Finding the pressure that gives SnSiO4 (Cmmm) the wanted minimum optical phonon frequency

The question here is at which pressure the minimum optical phonon frequency of SnSiO4 (Cmmm) reaches 129.34 cm⁻¹, within 1.00 cm⁻¹. I answer it with calculations using MACE-MPA-0+D3(BJ) in MACE. The setup allows runs at 0, 2, 4 and 8 GPa, with no settings in between or beyond these.

The first run, at 0 GPa, gives 135.29 cm⁻¹. The starting point was the extreme setting, and the value it produced was too high. Because no setting lies further out, the remaining candidates are all on one side. Running 2 GPa gives 129.30 cm⁻¹. With this result inside the tolerance, the search is complete after two runs.